### A search of crystals that contain carbon for a given bulk modulus

The target is a bulk modulus of 132.8 GPa, within 7.0 GPa. The candidates are 13 crystals that contain carbon. They are calculated one after the other with PET-MAD-S 1.6 in UPET.

The formation energy of every candidate has been calculated before. These values appear in the table.

```
candidate          formation energy (eV/atom)
ZrNbC2 (P4/mmm)                        -0.855
NbV2CN2 (Pm)                           -0.836
HfTaC2 (P4/mmm)                        -0.933
Si4GeC5 (R3m)                          -0.198
Si8Ge7C (Pm)                            0.135
Ge5C3 (Pmm2)                            0.506
Hf2Mo2CN3 (P-6m2)                      -0.880
Nb4Si2CN (P-3m1)                       -0.705
Zr4GeC3 (P-43m)                        -0.241
TiAlWC (R3m)                           -0.460
Nb2W2CN (P4mm)                         -0.607
Si4SnC (Imm2)                           0.340
Ta3MoC4 (Pm-3m)                        -0.521
```

Earlier work on crystals that contain carbon links formation energy to bulk modulus. A higher formation energy mostly comes with a lower bulk modulus. The choice of candidates follows this.

First comes Ta3MoC4. The calculated bulk modulus is 272.3 GPa.

Since the result is too high, the next choice is Ge5C3, with a higher formation energy of 0.506 eV/atom. The calculation gives 133.1 GPa.

Its result lies within the tolerance of the target value, 132.8 GPa. This crystal is the one sought.